### CuInS2 (I-42d): determination of the thickness of a film with (110) faces required for a specified minimum direct gap

This memo sets out a search for the thickness of a film with (110) faces giving CuInS2 (I-42d) a minimum direct gap of 0.90 eV within 0.02 eV, using r2SCAN calculations in GPAW 26.7.0. Runs are limited to 3.9, 5.8, 7.8 and 9.7 Å, and no intermediate settings are available.

Starting at 3.9 Å, the value obtained is 1.74 eV. Because the first setting was at the edge of the range and its value was too high, the remaining settings all lie in one direction. 7.8 Å follows and returns 0.95 eV. Still short of the target, though moving towards it. At 9.7 Å, further on, the result is 0.89 eV. This is within tolerance of the target, so the search ends after three runs.